Calculations with PBEsol in GPAW were used to find at which pressure the lattice parameter c of HgSiBi2 (P3m1) came to 7.4562 Å, within 0.0040 Å. Runs were possible only at 0, 1.5, 3 and 4.5 GPa.

A first run was made at 0 GPa, giving 7.5402 Å. At this point the result was too high. It is known that pressure usually shortens the lattice parameters, so the search moved to 1.5 GPa. This gave 7.4875 Å. A straight line through the last two runs reached the target at about 2.4 GPa. The nearest available setting was 3 GPa, which gave 7.4535 Å. That value was close enough to 7.4562 Å, and the search stopped there, having taken three runs.

All runs described above are listed below in the order in which they were carried out.

```
pressure (GPa)   c (Å)
0               7.5402
1.5             7.4875
3               7.4535
```